Finding a crystal with a set density among crystals of three elements

The question is which of 15 crystals of three elements has a density of 9.339 g/cm³, within 0.300 g/cm³. The density is calculated with PET-OMat-S in UPET, one candidate at a time.

The mean atomic mass is available for all candidates. The table shows it.

| candidate | structure | mean atomic mass (u) |
|---|---|---|
| HfNbC | Cm | 94 |
| Na3InF6 | Fm-3m | 30 |
| Co3NiGe4 | R3 | 66 |
| TiMo3N4 | P-6m2 | 49 |
| Mn3Fe2Pt3 | P-4m2 | 108 |
| LuNiC2 | Amm2 | 64 |
| Al2NiAg | R3m | 55 |
| Sc2AlP3 | Immm | 35 |
| Fe2NiO3 | I4/mmm | 36 |
| TiAl2Co | Heusler | 40 |
| LaMg2Co9 | R-3m | 60 |
| InNi2Cu | Amm2 | 74 |
| Ta2AlCu | P4/mmm | 113 |
| Al2Cu3Ag3 | R-3m | 71 |
| Be4CuAs3 | P-6m2 | 41 |

Earlier results for crystals of three elements show a trend. Those with a higher mean atomic mass mostly have a higher density. This guides the choice of candidates.

Fe2NiO3 is calculated first. It gives 5.909 g/cm³.

The result falls short. The search moves to a higher mean atomic mass. The candidate is Co3NiGe4, at 66 u. The result is 8.665 g/cm³.

Linear estimate: mean atomic mass of about 73 u. Nearest remaining candidate: InNi2Cu, at 74 u. Result: 9.206 g/cm³.

The condition is fulfilled by this crystal. No further candidates are examined.